This page records a search among 11 films that contain boron for an ionisation energy of 4.53 eV, with a tolerance of 0.05 eV. Each candidate is calculated in turn with PBE in VASP 6.6.1. The geometries used here come from an earlier relaxation with PBEsol.

Earlier calculations give the following band gaps for the candidates.

| candidate | crystal structure | film | band gap (eV) |
|---|---|---|---|
| AlGaB2N4(11-20) | P3m1 | 7.2 Å | 2.2 |
| B2PN(11-20) | P3m1 | 5.8 Å | 0.9 |
| Al2B3As5(11-20) | R3m | 7.2 Å | 0.6 |
| AlBP2(11-20) | P3m1 | 13.9 Å | 0.4 |
| Al2B3N5(100) | C2 | 12.5 Å | 3.5 |
| B4PN3(010) | Cm | 6.8 Å | 2.1 |
| AlBPN(010) | Cm | 6.1 Å | 1.2 |
| RbBSe3(010) | P2_1/c | 18.4 Å | 1.7 |
| In2BAsP2(100) | I-4m2 | 3.8 Å | 0.3 |
| Al2BAs3(11-20) | P3m1 | 3.8 Å | 1.5 |
| Al2B3AsN6(11-20) | – | 8 Å, As at the surface | 2.6 |

For films that contain boron, previous results suggest that the ionisation energy is usually higher when the band gap is larger. This steers the search.

For B2PN(11-20), the first candidate, the calculated ionisation energy is 5.27 eV. This is above the target, so we move to a crystal with a smaller band gap, namely In2BAsP2(100) (0.3 eV), which gives 4.29 eV. The linear estimate from the last two results is a band gap of about 0.4 eV. The closest remaining candidate is AlBP2(11-20), at 0.4 eV, which gives 4.55 eV. This crystal is the one sought, which ends the search after three runs.